Among 12 crystals that contain selenium, which one reaches a band gap of 0.808 eV, to within 0.090 eV? Candidates are calculated one by one with r2SCAN in GPAW 26.7.0. Structural relaxation was done beforehand with PBEsol.

The candidates and their known mean atomic masses are:

| candidate | mean atomic mass (u) |
|---|---|
| MgHgTeSe (P3m1) | 108 |
| MgMn3Se4 (P-4m2) | 63 |
| FeSe2 (Pnnm) | 71 |
| Zn3HgSeS3 (P3m1) | 71 |
| OsSe2 (rutile) | 116 |
| Al4FeHgSe8 (F-43m) | 71 |
| Cd2Hg2Se3S (Pm) | 112 |
| NaPTeSe (R3m) | 65 |
| Al2Se3 (Cc) | 58 |
| Zn2TeSe (Pmc2_1) | 84 |
| LiIn2AuSe4 (I-4) | 94 |
| Zn3CdSeS3 (R3m) | 60 |

For crystals that contain selenium, those whose mean atomic mass is higher have mostly had a band gap that is smaller, according to earlier results. That guides which candidate comes next.

The calculation for OsSe2, the first candidate, gives 0.000 eV.

The result is below the target. I turn to a crystal with a lower mean atomic mass, MgHgTeSe (108 u), which gives 0.365 eV.

A linear estimate from the last two results gives a mean atomic mass of about 98 u. The closest remaining candidate is LiIn2AuSe4 (94 u). Its result is 0.725 eV.

The search is complete after three runs, since this crystal is the one that was looked for.